Our aim is to find the strain along [0001] under uniaxial stress at which Sc2InN3 (P-3m1) has a minimum direct gap of 2.55 eV, within 0.01 eV. To this end we carry out a series of r2SCAN calculations in VASP. Here the choice is limited: a run can be performed at -2, -1, 0, +1 and +2 %, and at no other setting.

The search opens with a run at 0 %, which gives 2.50 eV.

Since the result is too low and one point does not reveal the direction, we try -2 % next and obtain 2.60 eV.

Fitting a straight line to the last two points, we expect the target at about -1.0 %, so the next run is at -1 %, the nearest available setting. It yields 2.55 eV.

Since this is within the tolerance of the target, the search ends at this point.